### Which of the crystals that contain palladium has the wanted density

Among 13 crystals that contain palladium, we look for one that reaches a density of 8.5 g/cm³, within 0.3 g/cm³, calculating each candidate with PBE in the unnamed plane-wave code. For every candidate, we already know the mean atomic mass, listed here:

| candidate | structure | mean atomic mass (u) |
|---|---|---|
| PdRh2 | fluorite | 104.1 |
| Al3Pd | P6/mmm | 46.8 |
| PdGe2 | R-3m | 83.9 |
| InPd | R-3m | 110.6 |
| Pd3GeP | Pm-3m | 84.6 |
| Zr2PdN4 | I4/mmm | 49.3 |
| Pd2Ru | cubic Laves | 104.6 |
| ZrPd3Ge2 | P-6m2 | 92.6 |
| Rb2PdO2 | I4/mmm | 61.9 |
| NiPdIrWMo | P3m1 | 127.4 |
| PdGe3 | P-62m | 81.1 |
| Al10Ni4Pd4PtRu | Pm | 61.3 |
| NbPdSe4 | P-3m1 | 85.9 |

Earlier results for crystals that contain palladium guide the search. In these crystals, the density is mostly higher when the mean atomic mass is higher.

We begin with Pd2Ru and obtain 11.2 g/cm³.

Since the value is too high, we choose PdGe3, with a lower mean atomic mass of 81.1 u. The calculation gives 7.3 g/cm³.

The last two points, on a straight line, place the target near a mean atomic mass of 88.3 u. We choose NbPdSe4, whose mean atomic mass of 85.9 u comes closest, and obtain 5.7 g/cm³.

NbPdSe4 does not follow the rule of thumb: its result lies further from the target, so more than the mean atomic mass matters. A higher mean atomic mass should raise the value, so we try PdRh2 (104.1 u) and find 10.1 g/cm³.

A linear estimate gives a mean atomic mass of about 97.5 u. ZrPd3Ge2 comes nearest among the remaining candidates, with 92.6 u, and its result is 8.6 g/cm³.

With 8.6 g/cm³, ZrPd3Ge2 meets the target of 8.5 g/cm³, and the search ends after five runs.